### Finding the biaxial strain in the (001) plane that gives Al2SnO5 (P-1) a chosen in-plane stress

The task was to set the biaxial strain in the (001) plane so that Al2SnO5 (P-1) had an in-plane stress of −3.61 GPa, within 0.30 GPa. Calculations with SevenNet-l3i5 in SevenNet answered it. The answer had to come from runs at -1.6, -0.8, +0.8 and +1.6 %. Those were the only settings allowed.

At +0.8 %, the first run gave 1.66 GPa. More stretching needs more tensile stress. The value so far was too high, so this fixed the side to search. We ran −1.6 % and obtained −3.55 GPa. That fell within the tolerance. No further run was needed.